## Finding the biaxial strain in the (001) plane at which Ni2Pt2Si3Ge (P4mm) reaches a target in-plane stress

The aim here is to find the biaxial strain in the (001) plane at which the in-plane stress of Ni2Pt2Si3Ge (P4mm) equals -4.171 GPa to within 0.400 GPa. The calculations use PET-OMat-S as implemented in UPET. Calculations are available only at -2, -1, +1 and +2 %.

The initial run is made at +1 % and gives 1.952 GPa.
It is known that more stretching needs more tensile stress. Given a result that is too high, the search continued with -2 %, which gave -3.966 GPa.
With this result inside the tolerance, the search is complete.